The question was which pressure brings the lattice parameter a of CdSiAs2 (P3m1) to 3.9422 Å, give or take 0.0040 Å. I answered it with LDA runs in Quantum ESPRESSO 7.5. The calculations can only be done at 0, 1, 2 and 3 GPa, so those are the values to pick from.

First I tried 0 GPa. The result was 4.0139 Å. So far the value is too high. Since pressure usually shortens the lattice parameters, the next setting should be 2 GPa. It gives 3.9644 Å. From the last two runs, a linear estimate gives roughly 2.9 GPa. So I ran 3 GPa, the nearest setting. That gave 3.9425 Å. This lies within the tolerance of the target. The search took three runs.